The aim here is to find the strain along [0001] under uniaxial stress at which the maximum atomic spin moment of TiCo6SiGe5 (P6mm) comes to 0.220 μB, within 0.010 μB. Each step is a PBEsol calculation run in GPAW 26.7.0. Calculations are available only at -1.5, -0.75, 0, +0.75 and +1.5 %, so the answer has to be one of these settings.

At 0 %, the starting point, the result is 0.128 μB.

Too low so far. Since one run alone does not show which way to go, a second one follows at +1.5 %, yielding 0.220 μB. Since this is within the tolerance of the target value, the search is complete after two runs.